This section determines the share of In replaced by Al at which the mean nearest-neighbour distance of In2AsP (Cm) reaches 2.39 Å, within 0.01 Å, using r2SCAN calculations in VASP. Calculations are available only at the settings 0, 25, 62.5, 75 and 100 %.

The first run, at 0 %, gives 2.58 Å. The value from the first run, made at the end of the available range, is too high. The search accordingly moves to the settings that remain on one side, beginning with 62.5 %, which gives 2.43 Å.

A linear estimate from the last two results places the target near 79 %. The closest setting available, 75 %, yields 2.41 Å. Continuing in the same direction, the next run at 100 % gives 2.39 Å. The result therefore matches the target of 2.39 Å within the tolerance, and no further runs are needed.